AM05 calculations in SIESTA 5.4.2 are used to find the pressure at which the mean nearest-neighbour distance of RbLiTa2O6 (Fm-3m) equals 2.1324 Å to within 0.0020 Å. Runs are available at 0, 2.5, 5, 7.5 and 10 GPa and at no other settings.

The search opens with a run at 2.5 GPa, which gives 2.1451 Å. The value obtained so far is too high. Since pressure usually brings the atoms closer together, the next run uses 5 GPa, which gives 2.1371 Å. The linear estimate from the last two runs is about 6.5 GPa. The nearest setting we can use is 7.5 GPa, and it gives 2.1294 Å. The target of 2.1324 Å is bracketed by the results of the adjacent settings 5 GPa and 7.5 GPa, and neither result lies within the tolerance. This ends the search without a match. The best available is 7.5 GPa, with 2.1294 Å, while a straight line between the two results gives about 6.5 GPa as the setting that would reach the target.